Using r2SCAN+rVV10 in VASP 6.6.1, I look for the biaxial strain in the (100) plane at which W2SeS3 (Cm) reaches an effective hole mass of 0.61 mₑ, within 0.01 mₑ. I used structures that had already been relaxed with r2SCAN+D3(BJ). I can run calculations only at the following settings: -1.2, 0, +1.2 and +2.4 %.

The first run, at 0 %, gives 0.69 mₑ. Too high so far. I probe -1.2 % to see which way the value moves, and obtain 0.75 mₑ. A linear estimate from the two latest runs gives about +1.6 %. The closest setting I can use is +1.2 %. It gives 0.64 mₑ. The linear estimate from the last two runs is about +1.9 %. I run the closest setting, +2.4 %, and get 0.60 mₑ. +2.4 % gives 0.60 mₑ, which is close enough to 0.61 mₑ. That completes the search in four runs.